This search goes through 13 crystals that contain silver to find a formation energy of -1.03 eV/atom within 0.06 eV/atom. The calculations use SevenNet-0 in SevenNet, one candidate at a time.

The table below gives the mean nearest-neighbour distance of each candidate. All values come from earlier calculations.

| candidate | mean nearest-neighbour distance (Å) |
|---|---|
| CuAgSi4P6 (Cm) | 2.2729 |
| Cu2AgPt (P2/m) | 2.6843 |
| CuAg2Sn (P2_1/m) | 2.7761 |
| Li7AgO4 (Cm) | 1.9922 |
| KNa2Ti2AgO6 (C2) | 2.0707 |
| KNaAg2Se2 (Cm) | 2.7638 |
| GaInAg2Se4 (I-4) | 2.5392 |
| MgAg4Sn (F-43m) | 2.9485 |
| Li4CuAgAu2O4 (Fmm2) | 1.9818 |
| LiAgO (I4/mmm) | 2.0195 |
| LiAgO (half-Heusler) | 2.3512 |
| Ag5HgSbO6 (P-31c) | 2.1345 |
| Ag2HgGeSe2S2 (Fmm2) | 2.4288 |

Among crystals that contain silver, a larger mean nearest-neighbour distance mostly goes with a higher formation energy. This is known from earlier results. We use it to choose the next candidate.

Starting with Ag2HgGeSe2S2, the result is -0.22 eV/atom.

Since the value is too high, LiAgO (I4/mmm) is taken next for its smaller mean nearest-neighbour distance of 2.0195 Å. The result is -1.04 eV/atom.

This crystal is the one that was sought. Its value matches the target of -1.03 eV/atom within the tolerance.